**Protocol: selecting one of the crystals with the wurtzite structure by its lattice parameter a**

Using VASP 6.6.1 with r2SCAN+D3(BJ), I determine which of 17 crystals with the wurtzite structure has a lattice parameter a of 3.39 Å, to within 0.05 Å, by calculating one candidate after another.

The candidates and their known mean atomic masses:

| candidate | mean atomic mass (u) |
|---|---|
| LuS | 103.52 |
| CdS | 72.23 |
| GeC | 42.32 |
| InAs | 94.87 |
| CuSe | 71.26 |
| MgTe | 75.95 |
| AlSb | 74.37 |
| CdSe | 95.69 |
| BeS | 20.54 |
| SiC | 20.05 |
| ZnO | 40.69 |
| LiCl | 21.20 |
| InP | 72.90 |
| AlN | 20.49 |
| MgO | 20.15 |
| ZnTe | 96.49 |
| HgBr | 140.25 |

For crystals with the wurtzite structure, earlier results show the mean atomic mass and the lattice parameter a mostly rising together: a higher mean atomic mass, a larger lattice parameter a. I choose the candidates with this in mind.

1. For the first candidate, LiCl, the result is 3.86 Å.
2. The last value is too high. I continue with MgO, whose mean atomic mass of 20.15 u is lower, and get 3.28 Å.
3. Too low. The next candidate has a higher mean atomic mass: BeS (20.54 u). The result is 3.42 Å.

With this crystal the target is met, and I end the search after three runs.